The task is to pick out, from 8 carbon-doped crystals that contain germanium, a crystal whose maximum gap near the Fermi level is 0.229 eV within 0.040 eV. Candidates are run one after another with r2SCAN in VASP. Table of changes in volume per atom for the candidates, taken from earlier calculations:

| candidate | crystal structure | defect | change in volume (%) |
|---|---|---|---|
| Si5Ge3 | Pm | C-doped, cell of 32 atoms | -4.07 |
| GeN2 | Pa-3 | C-doped, cell of 24 atoms | 1.29 |
| Si2GeN4 | Imma | C-doped, cell of 28 atoms | 1.18 |
| Si3Ge3N8 | R-3m | C-doped, cell of 28 atoms | 1.08 |
| SiGe | wurtzite | C-doped, cell of 48 atoms | -2.82 |
| SiGe5N8 | Pm | C-doped, cell of 28 atoms | 1.33 |
| Ge3Sn3N8 | P-6 | C-doped, cell of 28 atoms | 0.96 |
| Si5Ge2 | Imm2 | C-doped, cell of 28 atoms | -4.76 |

Past results for carbon-doped crystals that contain germanium: where the change in volume per atom is larger, the maximum gap near the Fermi level is mostly larger too. Choosing candidates on that basis. For C-doped GeN2, taken first, the calculated maximum gap near the Fermi level is 2.462 eV. Since the last result is too high, tried C-doped Si5Ge2 (a smaller change in volume per atom, -4.76 %) and got 0.208 eV. This crystal meets the target of 0.229 eV. Search ended after two runs.